# Locating the pressure that sets the lattice parameter c of V2O5 (I4/mmm)

We searched for the pressure at which the lattice parameter c of V2O5 (I4/mmm) equals 8.6490 Å to within 0.0200 Å. All runs used PBE as implemented in CP2K 2026.2. The calculations are limited to 0, 2.5, 5 and 10 GPa.

We started at 5 GPa and obtained 8.5857 Å. So far the result is too low. It is known that pressure usually shortens the lattice parameters. The search therefore moves to 0 GPa. There the value is 8.8149 Å. The last two runs define a straight line that meets the target at roughly 3.6 GPa. The nearest setting we could use was 2.5 GPa, and it gave 8.7012 Å. No available setting meets the tolerance. The results for 2.5 GPa and 5 GPa, two adjacent settings, lie on either side of 8.6490 Å. The better of these is 2.5 GPa, giving 8.7012 Å. Interpolating linearly between them, the target would be reached at about 3.6 GPa.